## Selecting one of the crystals that contain tellurium by its effective hole mass

Calculations with PBEsol+D3(BJ) in SIESTA 5.4.2 were made one candidate at a time to find which of 10 crystals that contain tellurium had an effective hole mass of 0.255 mₑ, with a tolerance of 0.010 mₑ.

Previous calculations supplied the minimum direct gap of all candidates, which are set out in the following table.

| candidate | structure | minimum direct gap (eV) |
|---|---|---|
| Zn3TeS2 | P3m1 | 0.4 |
| Zn3Cd3Te5S | P3m1 | 0.6 |
| CdPbTe2 | P3m1 | 1.4 |
| Mg3BeHg3Te7 | R3m | 0.6 |
| Mg4CdTeS4 | R3m | 0.7 |
| KLaTe2 | R-3m | 1.9 |
| In4TeSe2S | Pm | 0.4 |
| Mg3Zn3Te5S | P3m1 | 1.4 |
| Zn2HgTe2Se | I-4m2 | 0.4 |
| Mg2HgTe2Se | I-4m2 | 1.0 |

For crystals that contain tellurium, earlier work had found that the effective hole mass tended to be larger when the minimum direct gap was larger. This served as a guide in choosing candidates.

1. A first calculation, for In4TeSe2S, gave an effective hole mass of 0.141 mₑ.
2. This was too low, so a crystal with a larger minimum direct gap was taken next: Mg2HgTe2Se, whose minimum direct gap was 1.0 eV. It gave 0.260 mₑ.

The crystal examined last was accordingly the one being looked for.